The task: find the biaxial strain in the (001) plane at which Zn2CdHgTe4 (Cm) has an in-plane stress of -0.366 GPa, within 0.070 GPa. We use r2SCAN in VASP for each run. Only a fixed set of settings can be run: -1, -0.5, +0.5 and +1 %.

We start at +0.5 %. The result is 0.327 GPa. The last value was too high. Since more stretching needs more tensile stress, the right move is toward -1 %. The result there is -0.666 GPa. The linear estimate from the last two runs is about -0.55 %. The nearest setting is -0.5 %. There we get -0.329 GPa. This is close enough to the target of -0.366 GPa, and we stop after three runs.